Here is our question. At which biaxial strain in the (001) plane does the strain normal to the plane of ZnCdTe2 (Cm) reach −1.5 %, within 0.3 %? We answer it with r2SCAN calculations in VASP 6.6.1. Only the following settings can be chosen for a run: -3, -1.5, +1.5 and +3 %.

First we try −1.5 %. We obtain 1.5 %. The current value is too high. Here the physics helps, since a crystal that is stretched in a plane usually gets thinner across it. The next setting is therefore +1.5 %. It gives −1.5 %. We have hit the target within the tolerance. The search is over.